The target was a minimum direct gap of 6.847 eV, within 0.200 eV, and the candidates were 12 crystals that contain oxygen. I calculated them one at a time with RPBE+D3 in GPAW. All structures had been relaxed with PBEsol first, and the calculations here were done on those.

Each candidate's mean atomic mass was known in advance and is given here.

```
candidate,structure,mean atomic mass (u)
Al2O3,R-3c,20.4
Ba3SeO2,I4/mmm,87.2
AlGa3O6,Cm,33.2
SiO2,I-42d,20.0
Si3GeO8,C2/m,23.7
Ba3TeO2,I4/mmm,95.3
SiGeO4,P2_1,27.5
Ge2SnO6,C222,40.0
Al3GaO6,R3,24.7
SnSiO4,P2_1/c,35.1
Zn5CdO6,R3,44.6
MgO,rock salt,20.2
```

I relied on a trend seen in earlier results for crystals that contain oxygen: a higher mean atomic mass mostly came with a smaller minimum direct gap.

The search began with Si3GeO8, for which I got 3.968 eV. Too low, so I moved to a lower mean atomic mass and tried SiO2, whose mean atomic mass is 20.0 u. The result was 6.756 eV. With this crystal inside the tolerance, the search was complete after two runs.